At what share of Ti replaced by Zr does the lattice parameter b of TiCu (Amm2) come to 2.747 Å, within a tolerance of 0.003 Å? This is settled by calculations at the PBE level in VASP. Calculations are, however, available only at 0, 5.56, 8.33 and 16.67 %, so the answer must be drawn from these settings alone.

At 16.67 %, the calculation yields 2.800 Å. 8.33 % is taken next, because the first run, made at the outermost setting, returned a value that was too high and so left only one direction open. The value at 8.33 % is 2.773 Å. A linear estimate from the last two points places the target near 0.3 %, so the next run is at 0 %, the closest setting available. It gives 2.747 Å. As this is within the tolerance of the target, the search is complete, having required three runs in all.

For reference, every run is gathered in the following table, arranged in the order in which it was made.

| share replaced (%) | b (Å) |
|---|---|
| 16.67 | 2.800 |
| 8.33 | 2.773 |
| 0 | 2.747 |